# Finding the biaxial strain in the (001) plane that gives ZrPtSi2 (Pmn2_1) a target density

At which biaxial strain in the (001) plane does the density of ZrPtSi2 (Pmn2_1) reach 8.963 g/cm³, within 0.020 g/cm³? We answer this with PBEsol calculations in the unnamed code. We can only run the calculation at the following settings: -1.2, 0, +1.2 and +2.4 %.

The starting run at 0 % comes out at 9.197 g/cm³.

The current value is too high, and since stretching a crystal usually lowers its density, we choose +1.2 % for the next run. It yields 9.076 g/cm³.

The linear estimate from the two latest results is about +2.3 %. The closest setting to that is +2.4 %, which gives 8.951 g/cm³.

This is close enough to 8.963 g/cm³, so the search is complete after three runs.